# Protocol: finding a chosen shear modulus within a set of crystals of space group Pnma that contain selenium

Target: a shear modulus of 12 GPa, within 1 GPa, among 10 crystals of space group Pnma that contain selenium. Method: PBEsol in the unnamed plane-wave code, one candidate per run.

For each candidate, the table lists the formation energy obtained in earlier calculations.

| candidate | formation energy (eV/atom) |
|---|---|
| TlAgSe | -0.21 |
| LaLuSe3 | -1.92 |
| LaYSe3 | -1.95 |
| CuPSe | -0.14 |
| SnSeO4 | -0.92 |
| Bi2SeS2 | -0.39 |
| LaInSe3 | -1.23 |
| BaZrSe3 | -1.69 |
| LaScSe3 | -1.90 |
| AgSbSe | -0.04 |

Among crystals of space group Pnma that contain selenium, a higher formation energy has mostly gone together with a lower shear modulus in earlier results. The search uses this as a guide.

LaYSe3 is calculated first, and its shear modulus is 23 GPa. The value is too high. We move to a higher formation energy and take SnSeO4 (-0.92 eV/atom), which gives 11 GPa. With this the search is complete. This crystal meets the target of 12 GPa within the tolerance.